Target: a volume per atom of 15.85 Å³, within 0.50 Å³, among 11 crystals that contain zinc. Each candidate is calculated separately with MACE-MPA-0 in MACE.

Each candidate's mean atomic mass is already available. The list:

| candidate | mean atomic mass (u) |
|---|---|
| TiZn2Pd (P4/mmm) | 71.26 |
| ZrZnTl2S4 (C2/m) | 86.70 |
| LiZn2Ru (Heusler) | 59.69 |
| CaZnRh4O8 (F-43m) | 46.08 |
| Zn3CdS4 (P-43m) | 54.60 |
| Mg2ZnO3 (P-6m2) | 27.00 |
| MnZnSe2 (P-6m2) | 69.56 |
| MgZn2O3 (P31m) | 33.84 |
| MgZn3Cd2O6 (C2) | 45.10 |
| Nd2TiZnO6 (P4/mmm) | 49.77 |
| HfTiZnPd (P4mm) | 99.54 |

Among crystals that contain zinc, a higher mean atomic mass has mostly gone with a larger volume per atom in earlier results, so the search uses that as a guide.

1. Mg2ZnO3 goes first and comes out at 11.44 Å³.
2. Too low. Going to a higher mean atomic mass, I picked Nd2TiZnO6 (49.77 u), which gives 12.22 Å³.
3. The result is below the target, so the next candidate should have a higher mean atomic mass. MnZnSe2 has 69.56 u and comes out at 23.70 Å³.
4. A straight line through the last two results puts the target at a mean atomic mass of about 56.03 u. Among the remaining candidates, Zn3CdS4 comes nearest, at 54.60 u. It gives 21.60 Å³.

Nothing found after four runs. The goal was 15.85 Å³, and the results point to a mean atomic mass somewhere between 49.77 u and 54.60 u. No candidate left to try sits in that range. The nearest value came from Nd2TiZnO6, with 12.22 Å³.